# A set maximum zone-centre phonon frequency without LO shift sought among crystals of space group P3m1

Aim of this series: pick out, from 16 crystals of space group P3m1, a crystal with a maximum zone-centre phonon frequency without LO shift of 245.4 cm⁻¹ within 20.0 cm⁻¹, calculating one candidate at a time with MACE-MPA-0 in MACE 0.3.16.

Values of mean nearest-neighbour distance from earlier calculations, one per candidate:

| candidate | mean nearest-neighbour distance (Å) |
|---|---|
| TaCr4CN4 | 2.050 |
| LaYSe3 | 2.926 |
| Hf2NbC2N | 2.263 |
| Al5InPN5 | 1.936 |
| HgSiN2 | 1.881 |
| Mo5Ge6Pb | 2.607 |
| Si5Ge5Sn2 | 2.454 |
| ZnSnN2 | 2.071 |
| CrWMo2N4 | 2.134 |
| MgCdHg8Se10 | 2.699 |
| VWN2 | 1.872 |
| YGaInN3 | 2.280 |
| MgCd2Cu3O6 | 2.022 |
| MgHg2Te3 | 2.851 |
| NbVC | 2.094 |
| Al3CoRh | 2.479 |

Among crystals of space group P3m1, a larger mean nearest-neighbour distance had mostly gone with a lower maximum zone-centre phonon frequency without LO shift in earlier results. The search was steered by this. First candidate: LaYSe3. Its maximum zone-centre phonon frequency without LO shift came out as 186.1 cm⁻¹. Below target, so the search went to MgHg2Te3, whose mean nearest-neighbour distance of 2.851 Å is smaller. Result: 234.7 cm⁻¹. Its result lay within the tolerance, so this was the crystal looked for. The search ended after two runs.